# Determination of the share of S replaced by P yielding a specified maximum gap near the Fermi level for InS (sheet)

For InS (sheet), the share of S replaced by P that brings the maximum gap near the Fermi level to 1.94 eV within 0.05 eV was sought through calculations with PBEsol in GPAW. Calculations can be performed only at the following settings: 0, 5.56, 12.5 and 25 %.

The calculation at 5.56 %, the first of the series, gave 1.25 eV. As the value was too low and the direction of change was not yet known, a second run was made at 25 %. It gave 0.93 eV. As the value moved away from the target, the next run was placed at 0 %, on the other side. It gave 1.94 eV. This result is within the tolerance, so the search was concluded.